Using MACE-MPA-0+D3(BJ) in MACE, we calculate the shear modulus of 9 crystals of space group Amm2 one after the other until one of them comes within 2.00 GPa of 81.01 GPa. The table below gives the formation energy for each candidate, taken from earlier calculations.

```
candidate   formation energy (eV/atom)
KScSn2O6                       -2.1876
HfTiAl4O10                     -3.2979
Mg2ZnCdO4                      -2.0468
In4AsP3                        -0.1765
Al4AsP3                        -0.5414
Ba3Ti2SnO9                     -3.0272
MgHfTiO5                       -3.3453
MgSiP2O8                       -2.5037
Hf3Ge3N4O6                     -1.8423
```

In crystals of space group Amm2, as earlier results show, the shear modulus mostly decreases as the formation energy becomes higher. This served as our guide in the search.

1. The search begins with Hf3Ge3N4O6. Its shear modulus is 65.47 GPa.
2. The result is below the target. We therefore pick MgSiP2O8, whose formation energy is lower at -2.5037 eV/atom, and obtain 72.73 GPa.
3. A straight-line estimate through the latest two results gives a formation energy of about -3.2580 eV/atom. Of the candidates not yet calculated, HfTiAl4O10 lies nearest, at -3.2979 eV/atom, and yields 91.11 GPa.
4. A linear estimate from the last two results gives a formation energy of about -2.8615 eV/atom. The closest remaining candidate is Ba3Ti2SnO9, at -3.0272 eV/atom. It gives 80.22 GPa.

This crystal is the one the search was after. Finding it took four runs in total.